## Films that contain magnesium: screening by ionisation energy

The aim is to find, among 16 films that contain magnesium, one with an ionisation energy of 5.38 eV (tolerance 0.10 eV). Candidates are calculated one by one using PBEsol in GPAW. The candidates and their band gaps, as obtained in earlier calculations, are as follows:

| candidate | crystal structure | film | band gap (eV) |
|---|---|---|---|
| MgPbO2(100) | P4/nmm | 6.0 Å | 1.565 |
| MgSnO3(0001) | R-3 | 9.4 Å | 3.063 |
| MgZnO2(001) | I4_1/amd | 10.6 Å | 1.408 |
| MgSiN2(110) | – | 10 Å, Mg at the surface | 2.660 |
| MgZn2CdO4(11-20) | P3m1 | 8.3 Å | 1.298 |
| MgF2(110) | rutile | 6.5 Å | 6.066 |
| Mg2SnO4(010) | Pbam | 4.9 Å | 2.969 |
| MgSnN2(11-20) | R3m | 5.1 Å | 0.163 |
| MgGeN2(100) | Pna2_1 | 13.7 Å | 1.466 |
| Mg3P2(11-20) | P-3m1 | 12.4 Å | 0.926 |
| MgZnHF3(110) | Cmcm | 4.5 Å | 5.923 |
| MgHgSe2(11-20) | R3m | 4.3 Å | 1.966 |
| MgZn4S5(100) | I-4 | 17.1 Å | 1.587 |
| MgGeAsP(11-20) | R3m | 4.0 Å | 1.260 |
| Mg2OsH6(111) | Fm-3m | 3.8 Å | 3.794 |
| Mg3BeSi2(111) | – | 15 Å, Be at the surface | 0.222 |

Earlier results for films that contain magnesium show that those with a larger band gap mostly have a higher ionisation energy, and this guided the choice of candidates.

A first calculation for Mg3BeSi2(111) returns 4.80 eV. With the result too low, the next choice is Mg3P2(11-20), which has a larger band gap (0.926 eV). The calculation gives 4.32 eV. Mg3P2(11-20) did not follow the expected tendency and moved away from the target, so band gap is only a partial guide. Further candidates follow. To bring the value up, a candidate with a larger band gap is needed. MgSiN2(110), whose band gap is 2.660 eV, gives 5.37 eV. This crystal is therefore the one sought, and the search ends here.